I want to know at which share of In replaced by Al the lattice parameter b of GaIn3AsN3 (Amm2) comes to 6.99 Å, within 0.02 Å. To find out, I run PET-OMat-S calculations in UPET. For this question, I am limited to 0, 16.7, 66.7, 83.3 and 100 %.

I begin at 0 %, which gives 7.34 Å. At the extreme setting I started from, the result was too high. With just one direction left open, 66.7 % is next, and it gives 7.10 Å. From the last two runs, a straight line suggests about 97 %. I take 100 %, the nearest available setting, which gives 6.88 Å. A linear estimate based on the last two runs gives about 83 %. Since 83.3 % is the nearest setting available, I run it and find 6.99 Å. With this I have reached 6.99 Å within the tolerance, after four runs in all.